## Search among crystals that contain cobalt for a target minimum direct gap

Target: a minimum direct gap of 1.111 eV, within 0.030 eV. Candidates: 9 crystals that contain cobalt. Method: PBEsol in FLEUR MaX-R8.1, one candidate per run. All calculations used geometries relaxed beforehand with r2SCAN. Candidates and their known mean atomic masses:

```
candidate	structure	mean atomic mass (u)
CoCuO2	R-3m	39
CoAsS	Pca2_1	55
TiCoBi	half-Heusler	105
CaCo2O4	spinel	32
CoAsS	P2_13	55
CaCo2O4	Pnma	32
LiCoO2	R-3m	24
HfCoBi	half-Heusler	149
NaCoO2	R-3m	28
```

Earlier results show that minimum direct gaps of crystals that contain cobalt mostly rise with their mean atomic masses. The choice of candidates follows this.

For CaCo2O4 (spinel), the first candidate, the calculated minimum direct gap is 0.972 eV. Below target. Next is CoAsS (Pca2_1), with a higher mean atomic mass (55 u). Result: 1.108 eV. This is the required crystal. The search is complete after two runs.